This section searches for the strain along [0001] under uniaxial stress that brings the volume per atom of Na2PClO8 (P3) to 24.706 Å³, within 0.020 Å³. All runs use MACE-MPA-0 in MACE. The calculations are possible at -1.5, 0, +1.5 and +3 % and at no other setting.

At 0 %, our first run yields 24.929 Å³.

So far the result is too high. We know that stretching a crystal usually gives it more volume. This points to -1.5 %, which yields 24.700 Å³.

Since the value is within the tolerance, the search ends.

If we interpolate between the runs, we find that exactly 24.706 Å³ lies at about -1.46 %.